At which pressure does the volume per atom of TaInSe4 (P-6m2) reach 23.3 Å³, to within 0.1 Å³? We answer this with r2SCAN+D3(BJ) calculations in GPAW. Runs are possible only at the following settings: 0, 0.5, 1 and 2 GPa.

The search begins with a run at 0 GPa, which gives 23.6 Å³. Our value is too high. It is known that pressure lowers the volume per atom. Following that, we try 1 GPa and obtain 23.0 Å³.

A linear estimate from the last two runs puts the target near 0.50 GPa. We run at 0.5 GPa, the closest setting available, and get 23.3 Å³. That is within the tolerance, which ends the search after three runs.

For reference, here are all the runs in the order they were carried out.

```
pressure (GPa)  volume per atom (Å³)
0                               23.6
1                               23.0
0.5                             23.3
```